The question is at which thickness of a film with (10-10) faces the band gap of CdS (wurtzite) reaches 2.53 eV, within 0.03 eV. I answer it with HSE06@PBE calculations in GPAW. These values use structures that I first relax with PBEsol. The available runs cover 3.6, 7.1, 10.7 and 14.3 Å, with nothing in between.

The first result, at 14.3 Å, is 2.29 eV. A value below the target came from the very first run, which used an extreme setting. Only the settings on the opposite side are left, and 10.7 Å is tried next, giving 2.37 eV.

That is the right direction, but not yet far enough. At 7.1 Å, further on, I get 2.52 eV. This meets the target 2.53 eV within the tolerance, so no further runs are needed.